Using the unnamed code with r2SCAN+D4, I searched for the thickness of a film with (11-20) faces at which the minimum direct gap of MgO (wurtzite) comes to 3.87 eV, within 0.01 eV. The runs are limited to the following settings: 6.6, 9.9, 13.2 and 16.5 Å.

First run at 13.2 Å: 3.84 eV. Below target. To see which way to go, the next run is at 9.9 Å, with 3.79 eV.

The last step went the wrong way, so next is 16.5 Å, on the other side. It gives 3.87 eV. That meets the target of 3.87 eV within the tolerance. The search is finished.

Here are all the runs described above, in the order they were made.

```
thickness (Å)  minimum direct gap (eV)
13.2                              3.84
9.9                               3.79
16.5                              3.87
```